In this example, runs with PET-MAD-S 1.6+D3(BJ) in UPET are made at different settings of strain along [0001] under uniaxial stress until the transverse strain of AlGaIn2N4 (P3m1) lies within 0.1 % of −0.3 %. The admissible settings are -2.4, -1.2, +1.2 and +2.4 %, and no values between them are computed.

Starting at −2.4 %, the calculation gives 0.7 %. The current value is too high, and a crystal that is stretched in one direction usually shrinks across it. Accordingly, −1.2 % is chosen next. It gives 0.3 %. From a linear estimate based on the last two runs, the target should be reached at roughly +0.6 %. The nearest available setting is +1.2 %, so the next run is made there. It gives −0.3 %. This is within the tolerance, so the search ends.